The search is for a crystal among 10 crystals that contain gold whose volume per atom is 17.872 Å³ within 0.600 Å³. Calculations with r2SCAN+D3(BJ) in VASP are done for one candidate at a time.

The mean atomic mass is already known for every candidate and is listed below.

| candidate | mean atomic mass (u) |
|---|---|
| InAuF4 (Cmmm) | 65 |
| Al2Au (antifluorite) | 84 |
| BaAu2 (P6/mmm) | 177 |
| AuTeI (P2_1/c) | 150 |
| AuCl (P4_2/ncm) | 116 |
| AlAuSe2 (I-42d) | 95 |
| RbK2Au3Sb2 (R3m) | 125 |
| AuPF4 (Cmmm) | 51 |
| AuO2F6 (P-1) | 38 |
| CsAuO (Cmcm) | 115 |

Among crystals that contain gold, mean atomic mass and volume per atom mostly rise together according to earlier results. This trend was used to pick the next candidate.

The first candidate is InAuF4, for which a volume per atom of 16.703 Å³ is obtained.

As the result is below the target, Al2Au was chosen next for its higher mean atomic mass (84 u). This gives 17.788 Å³.

This crystal meets the tolerance and is the one that was looked for.